Finding the biaxial strain in the (110) plane that gives Si3N4 (Fd-3m) its target in-plane stress

This memo tracks a search: for Si3N4 (Fd-3m), what biaxial strain in the (110) plane brings the in-plane stress to 11.7 GPa within 1.0 GPa? Each run uses r2SCAN in VASP 6.6.1. We can run the calculations at -1.6, -0.8, +0.8 and +1.6 % and at no other settings.

At +0.8 %, the first result is 6.4 GPa. So far the result is too low. We know that more stretching needs more tensile stress, so that points to +1.6 % as the next setting. It gives 12.4 GPa. Good enough: it is inside the tolerance band around 11.7 GPa, so no further runs are needed.